## Finding the biaxial strain in the (001) plane that gives Cu4BiAs3S4 (Pm) its target mean nearest-neighbour distance

Goal: find the biaxial strain in the (001) plane at which the mean nearest-neighbour distance of Cu4BiAs3S4 (Pm) reaches 2.3216 Å, within 0.0007 Å. We run SevenNet-l3i5 calculations in SevenNet. The setup allows runs at -1.6, -0.8, 0, +0.8 and +1.6 % and at no other settings.

The run at +1.6 % gives 2.3250 Å. The current value is too high. Because stretching a crystal usually moves its atoms apart, the search continues with +0.8 % and gets 2.3218 Å. The value is close enough to 2.3216 Å, so the search closes after two runs.